Let us find, among 12 crystals of space group C2, one whose minimum direct gap is 5.4 eV within 0.2 eV. We calculate the candidates one by one with r2SCAN in VASP. Before these calculations, the crystal structures had been relaxed with PBE.

We already know the mean atomic mass of every candidate, as listed below.

| candidate | mean atomic mass (u) |
|---|---|
| MgHg3Ge2Se8 | 100.2 |
| Y2TaNbO8 | 48.3 |
| ZrSiO4 | 30.6 |
| HfSi2O6 | 36.7 |
| Ag6TeSI2 | 106.1 |
| SiGe7Sn2C10 | 44.7 |
| ScB3O6 | 17.3 |
| LaTa2AlO8 | 54.6 |
| CdSi2GeO7 | 32.1 |
| HfSi2SnO8 | 40.1 |
| Si3SnS8 | 38.3 |
| LuScSi2O7 | 35.3 |

This trend holds for crystals of space group C2 in earlier results: a higher mean atomic mass mostly comes with a smaller minimum direct gap. It helps us decide which candidate to try.

The first candidate is MgHg3Ge2Se8. Its minimum direct gap comes out as 0.8 eV. Being below the target, the result points to a lower mean atomic mass. For ZrSiO4 (mean atomic mass 30.6 u), the calculation gave 5.4 eV. That is close enough. ZrSiO4 gives 5.4 eV, and the target of 5.4 eV is met after two runs.